The question was which thickness of a film with (001) faces brings the electron affinity of MgC2 (I4/mmm) to 4.128 eV, give or take 0.030 eV. I answered it with SCAN runs in VASP. The structures were relaxed first, with r2SCAN. These calculations used them as they were. We can only run it at 8.4, 11.2, 14.1 and 16.9 Å.

I began with a run at 11.2 Å. It came out at 4.404 eV. That is too high. One run doesn't tell which way to go, so I ran a second one at 14.1 Å. It gave 4.567 eV. That step made it worse. I tried 8.4 Å on the opposite side. The result was 4.124 eV. This lies within the tolerance of the target. The search took three runs.